This page tracks a search for the strain along [100] under uniaxial stress that brings the volume per atom of NbVN2 (Pmm2) to 9.509 Å³ within 0.004 Å³, with each run done in VASP 6.6.1 at the PBEsol level. The settings open to us are -1.5, -1, -0.5 and 0 %, and no runs are possible in between.

At 0 %, the first calculation yields 9.563 Å³. Our current value is too high. Physics points the way here: stretching a crystal usually gives it more volume. Following that, we moved to -0.5 % and obtained 9.536 Å³. A linear estimate based on the last two runs suggests about -1.00 %, so the next run is at -1 %, which comes out at 9.509 Å³. This lies within the tolerance of the target, so the search ends here, after three runs.